### Search over strain along [110] under uniaxial stress for the volume per atom of Ba2ZrTiO6 (P4/mmm)

Goal: find the strain along [110] under uniaxial stress at which Ba2ZrTiO6 (P4/mmm) has a volume per atom of 13.974 Å³, within 0.010 Å³. We use PET-MAD-S 1.6 calculations in UPET 0.3.1. The data set covers -2, -1, 0, +1 and +2 % and no other settings.

We start at 0 %. This gives 13.823 Å³.

So far the result is too low. We know that stretching a crystal usually gives it more volume. This points to +2 %, which gives 13.973 Å³.

This is within the tolerance. The search ends here.